We have 11 crystals of space group R3m. We want one with an effective hole mass of 0.360 mₑ, give or take 0.020 mₑ. Each candidate is calculated in turn with PBEsol in SIESTA.

The following table lists the band gap of the candidates. All values come from earlier calculations.

```
candidate    band gap (eV)
MgCd3SeS3             1.51
Ga5In2P7              1.06
Zn3Cd2Se2S3           1.33
MgMnTe2               0.64
Cd2SnPb2S5            0.45
AlGaSbAs              0.43
NaScTeS               0.45
Mg4Zn4Se3S5           1.88
Cd7Se2S5              0.72
Mg5Se2S3              2.63
Ti2Si3C5              0.98
```

The trend holds within crystals of space group R3m. Earlier results link a larger band gap to a larger effective hole mass in most cases. So the band gap guides the choice.

1. First candidate: NaScTeS, with an effective hole mass of 0.309 mₑ.
2. We are below the target. We pick a crystal with a larger band gap. That is Cd7Se2S5, with 0.72 eV, and it gives 0.320 mₑ.
3. Linear estimate from the last two results: band gap about 1.70 eV. Closest remaining candidate Mg4Zn4Se3S5 (1.88 eV) gives 0.451 mₑ.
4. The linear estimate from the last two results is a band gap of about 1.07 eV. Among the remaining candidates, Ga5In2P7 is nearest, with 1.06 eV. The result is 0.249 mₑ.
5. Drawing a straight line through the last two results gives about 1.51 eV for the band gap. Of those left, MgCd3SeS3 (1.51 eV) is nearest: 0.363 mₑ.

The target was 0.360 mₑ. This crystal meets it, so the search stops here.